### Tuning the density of Al4GaSb5 (Imm2) by biaxial strain in the (010) plane

The question is which biaxial strain in the (010) plane gives Al4GaSb5 (Imm2) a density of 4.56 g/cm³, within 0.01 g/cm³. It was answered by calculations with PBEsol in VASP. Calculations are available only at the following settings: -2.25, -1.5, -0.75 and 0 %.

Starting from 0 %, the first result is 4.47 g/cm³. The value so far is too low. Since stretching a crystal usually lowers its density, the next setting to try is −1.5 %, which gives 4.56 g/cm³. That is close enough to the target of 4.56 g/cm³, and the search ends.